**Locating the pressure at which Ge8Se5S3 (C2/m) reaches the wanted density**

This search fixes the pressure for which Ge8Se5S3 (C2/m) reaches a density of 5.22 g/cm³, give or take 0.01 g/cm³. Calculations: PBE, CP2K. The setup allows runs at 0, 0.5, 1 and 1.5 GPa and at no other settings.

We begin with 0 GPa, which yields 5.09 g/cm³. We know that pressure raises the density. With the value too low, the next setting is 0.5 GPa, and it returns 5.13 g/cm³. The linear estimate from the last two runs points to 1.62 GPa. We run at 1.5 GPa, the closest setting we have, and get 5.22 g/cm³. That is within the tolerance. The search takes three runs in total.